This entry searches 10 films that contain iodine for an ionisation energy of 4.70 eV, within 0.10 eV. Each candidate is calculated in turn with PBE in VASP 6.6.1. The table lists the band gap of each candidate, taken from earlier calculations.

| candidate | crystal structure | film | band gap (eV) |
|---|---|---|---|
| Ca4AsPI2(010) | C2/m | 8.7 Å | 1.381 |
| CsTlICl(110) | P4mm | 3.5 Å | 2.889 |
| CuAuI2(11-20) | P3m1 | 4.4 Å | 1.671 |
| Ca4TeCI2(010) | C2/m | 10.4 Å | 0.556 |
| NaAlAsI(110) | Fmmm | 8.8 Å | 0.653 |
| CsRbI2(11-20) | R-3m | 8.1 Å | 3.181 |
| CsI3(001) | Pnma | 15.7 Å | 1.953 |
| CuI(10-10) | wurtzite | 7.4 Å | 1.537 |
| RbKIBr(110) | P4/mmm | 3.5 Å | 3.906 |
| K4I2O(100) | I4/mmm | 5.4 Å | 1.366 |

Within films that contain iodine, the ionisation energy is mostly higher where the band gap is larger. Earlier results show this trend. It guides which candidate comes next.

The first run is for CsI3(001). Its ionisation energy is 6.06 eV. This is too high. A crystal with a smaller band gap is next: Ca4TeCI2(010), with 0.556 eV. It gives 2.89 eV. By a straight line through the last two results, the target lies at a band gap of about 1.354 eV. Among those not yet calculated, K4I2O(100) is closest, with 1.366 eV. Its result is 3.10 eV. This is too low. A crystal with a larger band gap is next: CuAuI2(11-20), with 1.671 eV. It gives 4.96 eV. The last two points, joined by a straight line, reach the target near a band gap of 1.628 eV. CuI(10-10) is the nearest candidate left (1.537 eV). It gives 4.70 eV. This crystal is the one sought. The search ends.